# Screening crystals that contain aluminium by formation energy

Candidates from a set of 13 crystals that contain aluminium are calculated one at a time with rSCAN in GPAW 26.7.0, until one shows a formation energy of −1.1799 eV/atom within 0.0500 eV/atom. Earlier calculations report the mean nearest-neighbour distance of all candidates, and the table below summarises these values.

```
candidate  structure  mean nearest-neighbour distance (Å)
AlW          WC type                                2.757
NbAlRu2      Heusler                                2.664
NbAl         WC type                                2.868
AlCo2Ge2       P-3m1                                2.373
AlN          WC type                                2.069
AlInAs2         P3m1                                2.504
LaAl6          Pm-3m                                2.680
TiAl         WC type                                2.843
SrAl2B2S7        R32                                1.991
TaAl         WC type                                2.858
AlAs        wurtzite                                2.457
SrTiAl2O6        R32                                1.906
YAlN2         P4/mmm                                2.278
```

Earlier results for crystals that contain aluminium show that those with a larger mean nearest-neighbour distance mostly have a higher formation energy, and this trend guides the choice among the candidates. The search begins with TaAl, which yields −0.2247 eV/atom. This is too high, so we turn to a crystal with a smaller mean nearest-neighbour distance: AlAs, with 2.457 Å, gives −0.6413 eV/atom. The straight line through the last two results meets the target at a mean nearest-neighbour distance of about 1.939 Å, so SrTiAl2O6, with 1.906 Å, comes next. It gives −3.0626 eV/atom. A linear estimate from the last two points suggests a mean nearest-neighbour distance near 2.334 Å. The closest remaining candidate is AlCo2Ge2, at 2.373 Å, giving −0.1923 eV/atom. The last two results place the target at a mean nearest-neighbour distance of about 2.212 Å on a straight line. Nearest among the remaining crystals is YAlN2 (2.278 Å), which gave −1.2092 eV/atom. This crystal is the one sought, and the search ends.